## Search over pressure for the mean nearest-neighbour distance of GeSb2Te4 (I-4m2)

The aim was a mean nearest-neighbour distance of 2.935 Å for GeSb2Te4 (I-4m2), with a tolerance of 0.002 Å, reached by varying the pressure. All runs were done in VASP at the PBEsol level. Runs were available for 0, 0.5, 1, 1.5 and 2 GPa, and only for these.

The run at 0 GPa came first and yielded 2.968 Å.

It is known that pressure usually brings the atoms closer together. With the value too high, 1 GPa was chosen next and gave 2.946 Å.

The straight line through the last two points crossed the target at about 1.50 GPa. At 1.5 GPa, the nearest setting, the result was 2.936 Å.

With 2.936 Å at 1.5 GPa, the target of 2.935 Å was met. In total, three runs were made.